The Fermi velocity of Ga2AgAu (Heusler) should come to 10.985 ×10⁵ m/s, within 0.060 ×10⁵ m/s. The pressure that achieves this is sought with r2SCAN+D3(BJ) in GPAW 26.7.0. Structures come from an earlier relaxation with PBE. At 0, 3, 6 and 12 GPa a run is possible, and at no other setting.

A first calculation at 0 GPa returns 12.240 ×10⁵ m/s. Already at an end of the range, the first run gave a value that is too high. That leaves settings on one side only. Next is 6 GPa, which gives 11.604 ×10⁵ m/s. From the last two runs, a linear estimate gives roughly 11.8 GPa. 12 GPa is the nearest setting on offer, and it yields 10.979 ×10⁵ m/s. Here the search ends, since the result is within the tolerance.